## A crystal with the wanted elastic constant C12 among crystals that contain carbon

Which of these 10 crystals that contain carbon has an elastic constant C12 of 98.3 GPa, within 5.0 GPa? The elastic constant C12 is calculated with PET-OMat-S in UPET 0.3.1, one candidate at a time. Here is the formation energy for each candidate, taken from earlier calculations.

```
candidate          formation energy (eV/atom)
TaVC2 (P4/mmm)                        −0.5166
Mn6Ni2CN (P4/mmm)                     −0.1078
Ga2CS (P6_3/mmc)                       0.3196
Si6Ge7Sn2C (P3m1)                      0.2427
VSi2SnC2 (P3m1)                        0.2382
Li2YB2C (I4/mmm)                      −0.2086
Ti3VWC5 (R3m)                         −0.6369
GePb2C (P-4m2)                         0.9609
Ta2CrC2 (R-3m)                        −0.3244
Re3SnC (Pm-3m)                         0.4815
```

Since earlier results for crystals that contain carbon show a higher formation energy mostly going with a lower elastic constant C12, the search follows that pattern when choosing candidates. The search begins with Ga2CS, at 77.3 GPa. The result is below the target, so the next candidate should have a lower formation energy. VSi2SnC2, with 0.2382 eV/atom, comes out at 98.4 GPa. That matches the target of 98.3 GPa, so the search ends here.